The question is which share of Nb replaced by Sc brings the lattice parameter a of Nb2WMo (P2/m) to 2.817 Å, with a tolerance of 0.002 Å. It is answered with PET-OMat-S calculations in UPET 0.3.1. No runs can be made at settings other than 0, 6.25, 12.5 and 25 %.

At 6.25 %, the first calculation gives 2.812 Å.

The result lies below the target. With only one run the trend is unknown, so 12.5 % is tried next and gives 2.817 Å. This run is within the tolerance. No further settings are tried.